The density of crystals of space group F-43m: a screening

Which of 15 crystals of space group F-43m has a density of 9.6 g/cm³, within 0.3 g/cm³? We calculate the density with SCAN in VASP, one candidate at a time.

The following table shows the mean atomic mass, known in advance for every candidate.

| candidate | mean atomic mass (u) |
|---|---|
| ZnGa4CdO8 | 42 |
| Co2AgSn | 86 |
| Li2TlAu | 104 |
| Li2GaAu | 70 |
| BaSrHfGeO6 | 57 |
| KGaIn2 | 85 |
| CsKB6H6 | 17 |
| Mg4TiSiO8 | 22 |
| BaSrHfTiO6 | 55 |
| LaTiAlPbO6 | 52 |
| Mg4SiSnO8 | 27 |
| NiCuPdSn | 87 |
| BaSrHfPbO6 | 71 |
| SnSiO4 | 35 |
| LaTiAlGeO6 | 38 |

The choice follows a trend from earlier results for crystals of space group F-43m: those with a higher mean atomic mass mostly have a higher density. The search starts with Li2GaAu, whose density comes out as 8.2 g/cm³. The value falls short, so the search moves to a higher mean atomic mass. KGaIn2, at 85 u, returns 5.4 g/cm³. With KGaIn2, the result departs from the target despite the rule of thumb, so the mean atomic mass alone does not settle it. Since the value is too low, we choose Li2TlAu, with a higher mean atomic mass of 104 u. The calculation gives 10.0 g/cm³. The result lies above the target. We therefore turn to NiCuPdSn, whose mean atomic mass of 87 u is lower, and obtain 10.2 g/cm³. The value for NiCuPdSn moves the wrong way. Clearly the mean atomic mass is not all that counts. A lower mean atomic mass should bring the value down, so we try Co2AgSn (86 u) and find 9.5 g/cm³. So the search ends here, with the crystal it looks for.